### Searching among crystals of three elements for a given minimum direct gap

The goal is a minimum direct gap of 4.980 eV, to within 0.100 eV, among 13 crystals of three elements. Candidates are calculated one after another with HSE06@PBE in GPAW. Geometries come from an earlier relaxation with PBE.

The mean atomic mass of each candidate is already known:

<table>
<tr><th>candidate</th><th>structure</th><th>mean atomic mass (u)</th></tr>
<tr><td>Na2ZnS2</td><td>P2_1/c</td><td>35</td></tr>
<tr><td>Ga2SiO5</td><td>Pnma</td><td>31</td></tr>
<tr><td>Rb2Sn2O3</td><td>R-3m</td><td>65</td></tr>
<tr><td>GeSn2N4</td><td>P2_1/m</td><td>52</td></tr>
<tr><td>Ca2Br2O</td><td>Cmmm</td><td>51</td></tr>
<tr><td>Cd2B2O5</td><td>P-1</td><td>36</td></tr>
<tr><td>Zn3CdTe4</td><td>P3m1</td><td>102</td></tr>
<tr><td>Ba3GeO5</td><td>I4/mcm</td><td>63</td></tr>
<tr><td>ZrSiC2</td><td>R3m</td><td>36</td></tr>
<tr><td>InPS4</td><td>I-4</td><td>46</td></tr>
<tr><td>Al2SbP</td><td>Cm</td><td>52</td></tr>
<tr><td>LiBiTe2</td><td>R-3m</td><td>118</td></tr>
<tr><td>SrMgH4</td><td>Cmc2_1</td><td>19</td></tr>
</table>

The mean atomic mass serves as a guide here, since earlier results for crystals of three elements show that a higher mean atomic mass mostly comes with a smaller minimum direct gap. The first candidate is Zn3CdTe4, with a minimum direct gap of 1.526 eV. The value falls short of the target, so the next candidate has a lower mean atomic mass. Ga2SiO5, at 31 u, gives 5.039 eV. The crystal fits the target 4.980 eV. The search is finished.